For SnSe2 (CdI2 type), the share of Sn replaced by Hf is to be found at which the volume per atom equals 25.4 Å³ to within 0.1 Å³. The question is answered by calculations with PBE+D3(BJ), using VASP. No settings other than 0, 25, 50, 75 and 100 % were considered in the calculations.

First, a run at 75 % is performed, giving 24.8 Å³. The result lies below the target. To find the direction, a second run is performed at 25 %, which yields 25.4 Å³. This value lies within the tolerance, so the search was concluded after two runs.